The question addressed here is which strain along [0001] under uniaxial stress gives TaMo3S8 (P-6m2) a volume per atom of 17.90 Å³, with a tolerance of 0.04 Å³. The answer is obtained from PBE+D3(BJ) calculations in the unnamed plane-wave code. The set of admissible settings is restricted to 0, +1.5, +3 and +4.5 %.

A first calculation is carried out at +3 %. It gives 18.17 Å³.

With the value too high, the relation that stretching a crystal usually gives it more volume determines the side on which to continue. The run at +1.5 % returns 17.92 Å³.

This value agrees with the target of 17.90 Å³ within the tolerance, so no further run is required.